# The volume per atom of MgCdSeS (Pmm2) as the share of Se replaced by Te is varied

The aim was a volume per atom of 26.062 Å³ for MgCdSeS (Pmm2), within 0.100 Å³, by varying the share of Se replaced by Te. Calculations used PET-OMAD-S in UPET 0.3.1. Only 0, 25, 50, 75 and 100 % are available as settings for the runs.

At 100 %, the result is 28.286 Å³. The result of the first run was too high. That run used a setting at the end of the range, so only one side was left to search. With 50 %, the value was 26.767 Å³. From a straight line through the last two results, the target lies at about 27 %. At 25 %, the closest setting, the value is 26.028 Å³. The result is close enough to 26.062 Å³, so no further runs were needed.